# A search over pressure for a chosen bulk modulus of InAs (zinc blende)

The aim was to find the pressure at which the bulk modulus of InAs (zinc blende) reached 77 GPa, within 1 GPa. This was done with PBEsol calculations in Quantum ESPRESSO. The calculations were restricted to the settings 0, 1.5, 3 and 4.5 GPa, and no other values were accessible.

A first run was made at 1.5 GPa and gave 63 GPa.

Too low a value had been obtained, and with only one run the direction was unclear. At 4.5 GPa, the second run gave 77 GPa.

This was within the tolerance, and the search ended there.